Question: which of 12 crystals that contain arsenic has a Young's modulus of 50.2 GPa, within 7.0 GPa? The Young's modulus is calculated with PET-OMat-S in UPET 0.3.1, one candidate at a time.

Below is the volume per atom for each candidate, taken from earlier calculations.

| candidate | structure | volume per atom (Å³) |
|---|---|---|
| MnSnSbAsO8 | Cm | 14.2 |
| Ga6Sb3AsP2 | P31m | 25.9 |
| Al5As3P2 | R3m | 22.4 |
| Ga5SbAs4 | Cm | 25.0 |
| TiWAs2 | Imm2 | 16.6 |
| Ga2In2Sb3As | Pmm2 | 31.5 |
| RbMg4ScAs4 | P2/m | 24.3 |
| AlIn6Sb5As2 | R3m | 33.6 |
| Al5GaAs5P | Pm | 23.1 |
| Ga6Sb2AsP3 | P1 | 24.1 |
| VMoAs2 | P3m1 | 15.8 |
| Ga5BAs6 | P3m1 | 22.1 |

Earlier data on crystals that contain arsenic help here. Those with a larger volume per atom tend to have a lower Young's modulus. So the volume per atom points to the next candidate.

The first candidate is VMoAs2. Its Young's modulus comes out at 238.1 GPa.

Too high. Next comes a crystal with a larger volume per atom, AlIn6Sb5As2 (33.6 Å³). Result: 50.5 GPa.

The result is within the tolerance. The search ends with this crystal.